Our question is simple to state: what strain along [001] under uniaxial stress brings the minimum direct gap of Ta2O5 (Cmmm) to 2.556 eV, to within 0.020 eV? Calculations with PBE in Quantum ESPRESSO will tell us. Runs are available at -1.5, 0, +1.5 and +3 % and at no other settings.

Our starting point is 0 %, which gives 2.884 eV. The value is above the target, but a single run does not show the direction. A second run at -1.5 % gives 2.947 eV. The last step took us further from the target, so we try +1.5 %, on the other side. It gives 2.730 eV. From a linear estimate through the last two runs we get about +3.9 %, so we run at the nearest available setting, +3 %. It gives 2.568 eV. This is within the tolerance of the target, so the search ends here after four runs.